**Finding the pressure at which GeO2 (rutile) reaches a target shortest interatomic distance**

The goal is a shortest interatomic distance of 1.879 Å for GeO2 (rutile), within 0.001 Å, by adjusting the pressure. The runs below were done with r2SCAN in the unnamed code. Of all the settings one might want, only -1, 0, 1.8, 4.2, 18, 30, 45 and 60 GPa can actually be computed.

The first run, at 0 GPa, gives 1.877 Å. The value so far is too low. Since pressure usually brings the atoms closer together, the next setting to try is -1 GPa, which gives 1.879 Å. That counts as a match for the target, and the search is finished after two runs.